**Finding the thickness of a film with (11-20) faces that gives MgCdSeS (P3m1) a chosen ionisation energy**

We look for the thickness of a film with (11-20) faces at which the ionisation energy of MgCdSeS (P3m1) reaches 6.858 eV within 0.008 eV, and answer this with HSE06@PBE calculations in GPAW. For the structures, we rely on a prior relaxation with PBEsol. The available settings are 4.2, 8.3, 12.5 and 16.7 Å, and no others.

At 4.2 Å, the first run yields 7.005 eV. A first result above the target at the outermost setting leaves only one direction open. The search therefore turns to 12.5 Å and finds 6.863 eV. The result of 6.863 eV at 12.5 Å satisfies the target, and we end the search after two runs.